Matching a wanted minimum optical phonon frequency within crystals of space group Imm2 that contain oxygen

Among 9 crystals of space group Imm2 that contain oxygen, we seek one whose minimum optical phonon frequency equals 54.6 cm⁻¹ within 3.0 cm⁻¹, evaluating the candidates one after another with rigid-ion Morse in LAMMPS. Values of the bulk modulus from earlier calculations are available for all candidates and appear in the table that follows.

| candidate | bulk modulus (GPa) |
|---|---|
| Mg2Co3O5 | 120 |
| MgZn6O7 | 147 |
| CaMgTi2O6 | 186 |
| Ti2SiGeO8 | 253 |
| SiGe2SnO8 | 263 |
| BaSc2TiO6 | 137 |
| Mg4Zn3O7 | 177 |
| SrSc2TiO6 | 137 |
| Si3Ge2O10 | 64 |

Earlier results for crystals of space group Imm2 that contain oxygen show that those with a higher bulk modulus mostly have a higher minimum optical phonon frequency, and this guided the choice of candidates.

1. The first calculation, for Ti2SiGeO8, yields 166.9 cm⁻¹.
2. To bring the result down, we choose a crystal with a lower bulk modulus, Si3Ge2O10 at 64 GPa, which gives 38.5 cm⁻¹.
3. This is too low, so a crystal with a higher bulk modulus comes next: Mg2Co3O5, whose bulk modulus is 120 GPa. It gives 75.1 cm⁻¹.

After three runs, no untried candidate remains with a bulk modulus between 64 GPa and 120 GPa, which is the interval where the results and the guiding rule place the wanted crystal. Of the crystals computed, Si3Ge2O10 came closest, with 38.5 cm⁻¹.